A search among crystals of space group R32 that contain tin for a specified bulk modulus

Among 9 crystals of space group R32 that contain tin, a crystal with a bulk modulus of 48.0 GPa, within 4.0 GPa, is sought. The candidates are calculated individually with PBEsol in the unnamed plane-wave code.

The table below lists the mean nearest-neighbour distance of each candidate, taken from previous calculations.

```
candidate  mean nearest-neighbour distance (Å)
MgSnO3                                  2.0453
CdSnO3                                  2.1104
Ni5Sn                                   2.5070
Au5Sn                                   2.8960
In5Sn                                   3.2650
Pd5Sn                                   2.7665
ZnSnO3                                  2.0290
Si5Sn                                   2.6111
Ag5Sn                                   2.9036
```

The selection is guided by a trend seen in earlier results for crystals of space group R32 that contain tin: those with a larger mean nearest-neighbour distance tend to have a lower bulk modulus. The search starts with Si5Sn, and the result is 85.3 GPa. Since the value exceeds the target, the next candidate has a larger mean nearest-neighbour distance. This is Au5Sn (2.8960 Å), which yields 146.6 GPa. The value for Au5Sn runs counter to the rule of thumb, moving away from the target. Mean nearest-neighbour distance is therefore not the sole guide, and further candidates are considered. Being too high, the last result points to a larger mean nearest-neighbour distance. In5Sn, with 3.2650 Å, is calculated next and gives 45.3 GPa. This crystal therefore meets the requirement, and the search concludes after three runs.